Finding the pressure that gives Cs (bcc) a target density

The task is to find the pressure at which the density of Cs (bcc) reaches 8.54 g/cm³, within 0.10 g/cm³. Each run is a PBEsol calculation in the unnamed plane-wave code. The workflow accepts 0, 0.9, 2.1, 4.5, 9, 15, 22.5 and 30 GPa as settings and no others.

Starting at 0 GPa, the run returns 2.03 g/cm³. 0.9 GPa is chosen next because the value is too low and pressure raises the density. The calculation returns 2.68 g/cm³. Drawing a straight line through the last two results puts the target near 9.01 GPa. The next run uses 9 GPa and gives 6.52 g/cm³.

A straight line through the last two runs reaches the target at about 13.26 GPa. The nearest available setting is 15 GPa, which gives 7.63 g/cm³. The linear estimate from the last two runs is about 19.92 GPa. The run at 22.5 GPa, the closest available setting, gives 8.33 g/cm³. The result moved toward the target but fell short, so the next run is at 30 GPa, further on. It gives 8.88 g/cm³. Between 22.5 GPa and 30 GPa the result passes the target of 8.54 g/cm³, but both values stay outside the tolerance and no further setting is available. The best result is 8.33 g/cm³, at 22.5 GPa. A straight line through the two results reaches the target at about 25.36 GPa.